This protocol describes a search for the biaxial strain in its plane at which the minimum optical phonon frequency of VS2 (single layer) equals 191.9 cm⁻¹ within 0.5 cm⁻¹. All runs use SevenNet-l3i5+D3(BJ) in SevenNet 0.13.0. Keep in mind that calculations are possible at 0, +1, +2 and +3 % and at no other settings.

We start at +1 % and obtain 190.9 cm⁻¹.

The result lies below the target. Since one run gives no direction, we probe at +2 % and get 187.6 cm⁻¹.

The last step went the wrong way. We turn around and try 0 %, on the other side. It gives 193.4 cm⁻¹.

Between 0 % and +1 % there is no further setting to try. Their results bracket the target of 191.9 cm⁻¹, but neither lies within the tolerance, so the search stops here. We report +1 % as the closest, with 190.9 cm⁻¹, and note that a linear interpolation places the target at about +0.6 %.